A crystal with the wanted electron affinity among films that contain sulfur

Question: which of 10 films that contain sulfur reaches an electron affinity of 3.8 eV, to within 0.1 eV? Candidates are run one after another with WC in Quantum ESPRESSO 7.5. The structures used here come from an earlier relaxation with r2SCAN.

From earlier calculations, the candidates have the following values of band gap:

| candidate | crystal structure | film | band gap (eV) |
|---|---|---|---|
| PtS(101) | P4_2/mmc | 9.0 Å | 0.30 |
| SnPb4TeS4(11-20) | R3m | 4.2 Å | 1.35 |
| MgCdS2(11-20) | P3m1 | 8.2 Å | 2.43 |
| Cd2HgTe2S(010) | Imm2 | 4.5 Å | 1.42 |
| CdPb2S3(100) | Immm | 8.0 Å | 1.28 |
| ZnS(10-10) | P6_3mc | 10.9 Å | 0.94 |
| Pb2SeS(100) | Pmn2_1 | 8.6 Å | 1.11 |
| Cd2HgS3(11-20) | P3m1 | 8.3 Å | 1.23 |
| GaInS3(110) | C2/m | 11.0 Å | 0.20 |
| CdS(10-10) | NiAs type | 13.2 Å | 0.52 |

Since earlier results for films that contain sulfur show a larger band gap mostly going with a smaller electron affinity, the search follows that pattern when choosing candidates. A first calculation for Cd2HgS3(11-20) gives an electron affinity of 4.6 eV. That is too high, so next comes a crystal with a larger band gap: Cd2HgTe2S(010), at 1.42 eV. It gives 3.8 eV. That fits, so the search stops with this crystal.